## Biaxial strain in the (0001) plane as a means of setting the mean nearest-neighbour distance of AlGa5N6 (P3m1)

The aim is to find, by calculation with PET-OMat-S+D3(BJ) in UPET, the biaxial strain in the (0001) plane for which the mean nearest-neighbour distance of AlGa5N6 (P3m1) equals 1.920 Å within 0.001 Å. Calculations are available at -1.5, -1, -0.5 and 0 % and at no other settings.

A first calculation is made at -0.5 % and returns 1.930 Å. So far the result is too high. It is known that stretching a crystal usually moves its atoms apart, and this points the search toward -1 %. The value there is 1.925 Å.

Fitting a straight line to the last two runs gives an estimate of about -1.50 % for the target. With -1.5 % as the nearest available setting, the result is 1.920 Å. That is close enough to the target of 1.920 Å, so no further run is needed.